The question is at which biaxial strain in the (001) plane the density of Ni2Mo (Immm) reaches 9.94 g/cm³, within 0.02 g/cm³. This can be answered with calculations using PET-MAD-S 1.6 in UPET. Runs can be set up at -1, 0, +1 and +2 %, but not at any setting other than these.

I started at 0 %, which gives 9.80 g/cm³. So far the result is too low, and because stretching a crystal usually lowers its density, the search moves to -1 %. That run gives 9.94 g/cm³. That counts as a match for the target, and the search is finished after two runs.